Which of the crystals of space group Cmce has the wanted minimum direct gap

The task is to find which of 9 crystals of space group Cmce has a minimum direct gap of 1.281 eV, give or take 0.100 eV. Each candidate is calculated in turn with PBEsol, using GPAW.

The mean atomic mass needs no new calculation, since it is known for every candidate. Here it is.

| candidate | mean atomic mass (u) |
|---|---|
| WBi2O6 | 77.53 |
| Ba3AlAs3 | 94.82 |
| SiO2 | 20.03 |
| LaSO | 62.32 |
| MgHfO3 | 50.16 |
| Ba2PdH6 | 43.01 |
| Na2Te3 | 85.76 |
| Y2WO6 | 50.85 |
| Bi2TeO6 | 71.28 |

The choice of candidates is guided by what earlier results show for crystals of space group Cmce: a higher mean atomic mass usually comes with a smaller minimum direct gap.

1. First in line is MgHfO3, with a result of 3.399 eV.
2. The last result lies above the target, which calls for a higher mean atomic mass. The candidate WBi2O6, at 77.53 u, yields 0.842 eV.
3. A straight line through the last two results puts the target at a mean atomic mass of about 72.83 u. Of the candidates left, Bi2TeO6 comes nearest (71.28 u), and it gives 1.328 eV.

The target of 1.281 eV has now been reached closely enough, and this crystal ends the search after three runs.